## Screening films that contain gold for a chosen work function

The task: find, among 11 films that contain gold, a crystal whose work function is 4.21 eV within 0.05 eV. We run PBEsol in VASP, one candidate at a time. Earlier calculations give the mean nearest-neighbour distance of each candidate. The table below lists them.

```
candidate         crystal structure                     film  mean nearest-neighbour distance (Å)
AuPt(10-10)                    R-3m                    6.5 Å                               2.7173
CuAuSn2(010)                   Imm2                   10.5 Å                               2.6364
CuAuSn(001)                  I4/mmm                    6.4 Å                               2.7090
Fe2CoAu(110)                   Pmmm                    6.4 Å                               2.4297
AuPdSn8(010)                   C222                    5.8 Å                               2.7540
Au3Sn8Sb4(001)                    –  10 Å, Sb at the surface                               2.7887
InCu2Au3Sn6(110)                  –   7 Å, Cu at the surface                               2.7714
InAuSn2(110)                      –   7 Å, In at the surface                               2.9908
Cu5Au3Ir2(110)                    –  10 Å, Ir at the surface                               2.6120
AgAu(010)                      Pmmn                    8.1 Å                               2.8360
Ni2Au5Pd3(001)                    –  12 Å, Ni at the surface                               2.6745
```

For films that contain gold, earlier results point to a pattern: when the mean nearest-neighbour distance is larger, the work function is mostly smaller. We choose candidates with that in mind. The first calculation, for AuPt(10-10), gives a work function of 5.63 eV. That is too high, so the next pick has a larger mean nearest-neighbour distance: InAuSn2(110), at 2.9908 Å. It gives 4.19 eV. The search stops with this crystal, since it is the one we were looking for.